The task is to find the biaxial strain in the (110) plane that brings the minimum direct gap of SrTiO3 (cubic perovskite) to 3.371 eV within 0.010 eV. To this end, calculations were performed with HSEsol in VASP 6.6.1. Structural relaxation had been carried out in advance with PBE, and the resulting geometries were used as given. The runs are restricted to -3.6, -2.4, -1.2 and 0 %, and no other settings are available.

The initial run was made at -1.2 % and produced 3.447 eV. This value is too high, and a single run does not show in which direction to proceed. A second run was therefore made at -2.4 %, giving 3.376 eV. This value agrees with the target of 3.371 eV within the tolerance, and the search ends here.